A search over biaxial strain in the (001) plane for a target band gap in SiCO4 (P2)

At which biaxial strain in the (001) plane does SiCO4 (P2) reach a band gap of 7.15 eV, within 0.03 eV? We determine this by r2SCAN calculations with VASP 6.6.1. Before these calculations, all structures were relaxed with PBEsol. The runs can only be carried out at the following settings: 0, +1.5, +3 and +4.5 %.

We start at 0 % and obtain 7.27 eV. Because the opening run was made at an extreme setting and already gave a value that is too high, the search can only move in one direction. We continue with +3 %, which yields 6.94 eV. The last two runs, joined by a straight line, point to roughly +1.1 %. At +1.5 %, the nearest setting available, the result is 7.13 eV. The target is reached within the tolerance after three runs, and the search is complete.